Finding a crystal with a chosen effective hole mass among crystals of four elements

The question is which of 9 crystals of four elements has an effective hole mass of 1.84 mₑ, to within 0.06 mₑ. To answer it, we calculate the effective hole mass candidate by candidate, using PBE in VASP. Earlier calculations give us the minimum direct gap of every candidate, listed here:

```
candidate           minimum direct gap (eV)
KLiAu2S2 (Amm2)                       2.135
SrLaInO4 (I4mm)                       3.526
AlGa2SbP2 (Imm2)                      0.678
Hf2GeSnO8 (Cmm2)                      2.292
Si2GeSnO8 (Pm)                        1.984
ZrHf2SiO8 (Pmm2)                      1.651
Al2Ga3As3P2 (R3m)                     0.919
ZrSn2PbO6 (P4/mmm)                    1.340
TiGeSn2O8 (Cmm2)                      1.857
```

Earlier results tell us something useful about crystals of four elements: when the minimum direct gap is larger, the effective hole mass is mostly larger as well. This guides which candidate we pick.

We start with ZrHf2SiO8. Its effective hole mass comes out as 1.49 mₑ. To bring the value up, we go to a crystal with a larger minimum direct gap: Si2GeSnO8, at 1.984 eV. This gives 1.46 mₑ. The result for Si2GeSnO8 moved away from the target, against the rule of thumb. So the minimum direct gap does not decide everything here, and we carry on with the search. We are below the target, which points to a larger minimum direct gap. The next candidate is Hf2GeSnO8, with a minimum direct gap of 2.292 eV, and it gives 1.87 mₑ. So this is the crystal we were looking for, and the search stops here after three runs.